## Mean nearest-neighbour distance of Ge (diamond) as a function of biaxial strain in the (001) plane

The aim is to find the biaxial strain in the (001) plane at which Ge (diamond) has a mean nearest-neighbour distance of 2.516 Å to within 0.001 Å. Each run is a GFN1-xTB calculation in tblite. Calculations are available only at 0, +0.5, +1 and +1.5 %.

A first calculation at 0 % returns 2.511 Å.

The search moves to +0.5 %, because the value is too low and stretching a crystal usually moves its atoms apart. The result there is 2.515 Å.

The tolerance is met, and the search concludes.